We want the biaxial strain in the (001) plane at which B6PN5 (Cm) has an in-plane stress of -6.546 GPa, to within 1.000 GPa, and we find it with MACE-MPA-0 calculations in MACE. Only -2.4, -1.2, +1.2 and +2.4 % are available as settings for the runs.

To begin with, a run at +2.4 % gives 12.633 GPa. The value so far is too high. Since more stretching needs more tensile stress, the next setting to try is -1.2 %, which gives -6.673 GPa.

That is close enough, and the search ends. To hit -6.546 GPa exactly, interpolation between the runs points to roughly -1.18 %.